This section locates, by PBEsol calculations in Quantum ESPRESSO 7.5, the pressure for which the Poisson's ratio of SiO2 (rutile) equals 0.228 within 0.002. Calculations are available only at 0, 4, 8 and 16 GPa.

Starting at 4 GPa, we obtain 0.220. A single run leaves the direction open, and the value is below the target. We therefore calculate at 0 GPa as well and obtain 0.210. A straight line through the last two runs reaches the target at about 7.2 GPa. The nearest available setting, 8 GPa, gives 0.228. With this, the search for 0.228 is complete after three runs.